Here the aim is to adjust the thickness of a film with (010) faces until the electron affinity of MgGeN2 (Pna2_1) comes within 0.01 eV of 3.36 eV. Each run is a calculation with PBEsol in VASP. Only the settings 6.6, 10, 13.3 and 16.6 Å are available for the calculations.

The first run, at 6.6 Å, gives 3.43 eV. Since the first run sat at the edge of the available settings and its value was too high, the remaining settings all lie on one side. Of these, 10 Å is tried next and gives 3.36 eV. With this result the target is met within the tolerance. In total the search required two runs.